Exercise: at which biaxial strain in the (001) plane does the in-plane stress of HfP2S6 (Fdd2) reach 0.12 GPa, within 0.02 GPa? Calculations with PET-MAD-S 1.6 in UPET answer this. We may compute the crystal at -1, -0.5, +0.5 and +1 % and at no other setting.

The first run, at −1 %, gives −0.23 GPa.

Because more stretching needs more tensile stress, a result that is too low calls for +0.5 % next. It gives 0.11 GPa.

This is within the tolerance, and the search stops here, after two runs.